The aim is to find, among 11 crystals of two elements, one with a density of 2.9 g/cm³ (tolerance 0.2 g/cm³). Each candidate is calculated in turn with PBE+D4 in GPAW. Mean atomic mass is available for all candidates beforehand:

| candidate | structure | mean atomic mass (u) |
|---|---|---|
| ZnS | wurtzite | 48.72 |
| GaN | P6_3mc | 41.87 |
| DyS | CsCl type | 97.28 |
| Al2O3 | P-6m2 | 20.39 |
| PtSn | NiAs type | 156.90 |
| GeSe | Pnma | 75.80 |
| BP | zinc blende | 20.89 |
| SiO2 | P6_222 | 20.03 |
| GdIn3 | Cu3Au type | 125.43 |
| SnSb | rock salt | 120.23 |
| SrO | rock salt | 51.81 |

In crystals of two elements, the mean atomic mass and density have mostly moved together in earlier results: a higher mean atomic mass, a higher density. That is used to pick the next candidate.

The calculated density of SnSb, the first candidate, is 7.1 g/cm³.

Too high, so next a crystal with a lower mean atomic mass: SrO (51.81 u), which gives 5.0 g/cm³.

That is above target. Next is SiO2, with a lower mean atomic mass of 20.03 u. Result: 2.4 g/cm³.

A linear estimate through the last two runs gives about 26.14 u in mean atomic mass. The closest candidate not yet run is BP, at 20.89 u. It gives 3.0 g/cm³.

That is close enough to 2.9 g/cm³ to be within the tolerance, so this crystal is the one sought.